Which of the point defects in crystals that contain selenium has the wanted defect formation energy

There are 9 point defects in crystals that contain selenium to choose from. We want one whose defect formation energy is 1.988 eV, within 0.080 eV, and we calculate one candidate at a time with r2SCAN in GPAW. Earlier calculations provide a useful starting point. The table lists the maximum shift of a host atom of every candidate.

| candidate | crystal structure | defect | max. shift of a host atom (Å) |
|---|---|---|---|
| GeSb2Te2Se2 | – | Sb-on-Ge antisite, sheet, cell of 28 atoms | 0.13 |
| Ga2SeS | – | S-on-Se antisite, sheet, cell of 36 atoms | 0.04 |
| Zn3SeS2 | P3m1 | Se vacancy (site 2 of 2), cell of 35 atoms | 0.43 |
| NaPSe2 | C2/m | Se vacancy (5-fold site), cell of 31 atoms | 1.05 |
| InCuGeSe4 | I-4 | Cu-on-In antisite, cell of 35 atoms | 0.23 |
| GeSnSeS | R3m | Sn interstitial, cell of 29 atoms | 1.43 |
| Ga2BiSe4 | P4/nnc | Cu interstitial, cell of 29 atoms | 0.14 |
| Li2Cu2TeSe | P4mm | Te-on-Se antisite, cell of 24 atoms | 0.22 |
| Sn3TeSeS | P3m1 | Sn vacancy (next to 3 S and 3 Se), cell of 23 atoms | 0.38 |

A trend from earlier results guides the choice. Among point defects in crystals that contain selenium, those whose maximum shift of a host atom is larger mostly have a defect formation energy that is higher. The search opens with the Cu interstitial in Ga2BiSe4, whose defect formation energy turns out to be 1.674 eV. The value is below the target. We therefore choose the Cu-on-In antisite in InCuGeSe4, which has a larger maximum shift of a host atom of 0.23 Å, and obtain 1.972 eV. That is close enough to 1.988 eV, and the search ends with this crystal.